**Screening sheets that contain hafnium by band gap**

Among 12 sheets that contain hafnium, I looked for one with a band gap of 0.19 eV, within 0.04 eV, calculating one at a time with rev-vdW-DF2 in CP2K 2026.2. Here is the mean nearest-neighbour distance for each candidate, taken from earlier calculations:

```
candidate	form	mean nearest-neighbour distance (Å)
HfS2	4 layers	2.54
Hf3TiTe8	2 layers	2.85
HfSnTeS3	single layer	2.58
ZrHf3Se6S2	single layer	2.63
HfSeS	single layer	2.59
HfSnSe2S2	single layer	2.60
HfTiS6	single layer	2.31
HfSnTe2Se2	single layer	2.77
ZrHf3S8	2 layers	2.53
ZrHfS4	single layer	2.54
Hf3TiSe8	single layer	2.63
HfSnS4	single layer	2.56
```

Earlier results for sheets that contain hafnium show that those with a larger mean nearest-neighbour distance mostly have a smaller band gap, so I used that to guide the choice.

The first candidate was HfSeS, and its band gap came out as 0.83 eV. To bring the value down, I chose HfSnTe2Se2, with a larger mean nearest-neighbour distance of 2.77 Å, and it gave 0.00 eV. Too low, so I picked Hf3TiSe8, whose mean nearest-neighbour distance of 2.63 Å is smaller. Its result was 0.19 eV. Since this is within the tolerance, this crystal is the answer, found after three runs.